# Tuning the minimum direct gap of Ga7InSe8 (P3m1) through the biaxial strain in the (0001) plane

The question is at what biaxial strain in the (0001) plane the minimum direct gap of Ga7InSe8 (P3m1) equals 0.98 eV, give or take 0.04 eV. Each run is a PBE+D3(BJ) calculation in GPAW with local orbitals. The choice is limited to -4.5, -3, -1.5 and 0 %. Settings in between can't be run.

The first run, at 0 %, gives 0.62 eV. Too low on the first run, at the edge of the range. Only one direction is left to search. With -3 %, the result is 1.32 eV. The last two runs, joined by a straight line, point to about -1.5 %. So the next run is at -1.5 %, the nearest setting available, and it gives 0.97 eV. That is within the tolerance, so the search stops here.